### Selecting among crystals with the half-Heusler structure by effective electron mass

Goal: an effective electron mass of 0.897 mₑ, within 0.050 mₑ, among 8 crystals with the half-Heusler structure. Candidates are calculated singly with LDA in SIESTA. The band gap of every candidate is already known from earlier calculations. The table lists these values.

```
candidate	band gap (eV)
TaFeSb	0.820
TiNiGe	0.709
HfPtGe	1.222
ZrPtGe	1.278
VCoSi	0.506
ZrCoSb	1.107
ZrCoBi	1.042
HfPtSi	1.391
```

For crystals with the half-Heusler structure, earlier results link band gap and effective electron mass: where the band gap is larger, the effective electron mass is mostly larger. This trend guides the choice.

Starting with HfPtGe, the effective electron mass comes out as 1.005 mₑ. This is too high, so the next candidate has a smaller band gap: ZrCoSb, at 1.107 eV. It gives 1.674 mₑ. The result for ZrCoSb moved away from the target, against the rule of thumb. So the band gap is not all that counts, and the search goes on. As the value is above the target, TiNiGe is tried next, having a smaller band gap (0.709 eV). It yields 0.900 mₑ. The match is within the tolerance, so the search over crystals is complete.